Calculations with MACE-MPA-0 in MACE 0.3.16 are used to find a strain along [1-100] under uniaxial stress for MnNiGe (P6_3/mmc). At that setting, the uniaxial stress should equal −2.802 GPa within 0.600 GPa. Runs are possible at -3, -1.5, +1.5 and +3 %, and at no other setting.

The first run, at +1.5 %, gives 2.598 GPa. So far the result is too high. It is known that more stretching needs more tensile stress. The search therefore moves to −3 %. The value there is −6.427 GPa. A linear estimate from the last two results points to about −1.2 %. We take the closest setting, −1.5 %, and obtain −2.999 GPa. That value falls within the tolerance, and the search stops here.

The following table summarises the runs. The order is that in which they were carried out.

| strain (%) | uniaxial stress (GPa) |
|---|---|
| 1.5 | 2.598 |
| −3 | −6.427 |
| −1.5 | −2.999 |